I looked for a crystal among 12 crystals that contain titanium with a formation energy of -3.27 eV/atom within 0.10 eV/atom, calculating one candidate at a time with PBE in GPAW.

The mean nearest-neighbour distance for each candidate, from earlier calculations:

| candidate | mean nearest-neighbour distance (Å) |
|---|---|
| HfTiGe2 (Cmmm) | 2.66 |
| TiAlRu2 (P4/mmm) | 2.63 |
| ZrHfTi2S8 (Cmm2) | 2.40 |
| TiTa2 (P-3m1) | 2.84 |
| Sr2TiSnO6 (P4/mbm) | 2.13 |
| Ti2V2CN3 (Pmm2) | 2.07 |
| K2TiF6 (P-3m1) | 2.11 |
| Ba2Zr2TiPbO9 (P3m1) | 2.17 |
| TiWGe2 (P4mm) | 2.69 |
| ZrTi2NiSi4 (Pm) | 2.47 |
| ZrHfTi2O8 (C222) | 2.00 |
| TiGaCu6 (P4/mmm) | 2.61 |

For crystals that contain titanium, earlier results show a higher formation energy mostly in those with a larger mean nearest-neighbour distance. The search follows this.

Ti2V2CN3 comes first. The calculation gives -1.18 eV/atom.

Above the target. ZrHfTi2O8 has a smaller mean nearest-neighbour distance, 2.00 Å, and gives -3.22 eV/atom.

So this crystal is the one that was wanted, and no further candidates need to be checked.